Which of the crystals of three elements meets a Young's modulus target

Question: which of 13 crystals of three elements has a Young's modulus of 61.41 GPa, within 10.00 GPa? The Young's modulus is calculated for one candidate at a time with PET-OMat-S in UPET 0.3.1. Candidates and their mean nearest-neighbour distance from prior calculations:

| candidate | structure | mean nearest-neighbour distance (Å) |
|---|---|---|
| Si3Ge3N8 | R3 | 1.77 |
| AlCo2Cu | P3m1 | 2.49 |
| LaMnCo | Imma | 2.73 |
| LiLaNi | P-62m | 2.79 |
| CoNi3H4 | Pm-3m | 1.86 |
| TiCrC2 | P4/mmm | 2.11 |
| In3BrCl2 | P-6m2 | 3.25 |
| TaNb2C3 | P-6m2 | 2.27 |
| AlB3As4 | P-43m | 2.18 |
| RhRu3N | Pm-3m | 2.16 |
| TaVO4 | P2_1/c | 2.00 |
| FeNi2Au | Pmma | 2.48 |
| Al3SbAs2 | Imm2 | 2.52 |

The choice of candidate relies on earlier results for crystals of three elements, in which a larger mean nearest-neighbour distance mostly came with a lower Young's modulus. Starting with Si3Ge3N8, the Young's modulus comes out as 307.91 GPa. Since the value is above the target, Al3SbAs2 follows, with its larger mean nearest-neighbour distance of 2.52 Å. It gives 89.07 GPa. The result is too high. The next candidate is LaMnCo, with a larger mean nearest-neighbour distance of 2.73 Å. It gives 54.84 GPa. This crystal meets the target within tolerance, found after three runs. End of search.